Locating the wanted density among crystals that contain carbon

Among 14 crystals that contain carbon, the workflow seeks one with a density within 0.3 g/cm³ of 9.3 g/cm³, calculating the density with PBEsol in VASP 6.6.1 for one candidate at a time. The following table gives the mean atomic mass of every candidate, known in advance.

```
candidate            mean atomic mass (u)
Si7GeC8 (Cm)                        22.83
Ga2In3Tl3C6 (Pm)                    83.51
BaCd2SeC (P3m1)                     90.63
In2Ni6C (Fm-3m)                     65.98
NbSi4C5 (I-4m2)                     26.53
HfW4C5 (P-6m2)                      97.39
La3Mn3Al2C2 (P-4m2)                 65.95
HfNbSiC (P4/mmm)                    77.87
Cr2CN (P4/mmm)                      32.50
Al3BC3 (P6_3/mmc)                   18.26
SiCO4 (P-3m1)                       17.35
MoC2 (P6_222)                       39.99
BaCO3 (R32)                         39.47
NbCr4MoC6 (P-6m2)                   39.08
```

Earlier results for crystals that contain carbon indicate that those with a higher mean atomic mass mostly have a higher density, and the search uses this.

Al3BC3 comes first and gives 3.1 g/cm³.

Too low. A candidate with a higher mean atomic mass is next, In2Ni6C (65.98 u), which gives 9.4 g/cm³.

This crystal is the one sought, and the search ends.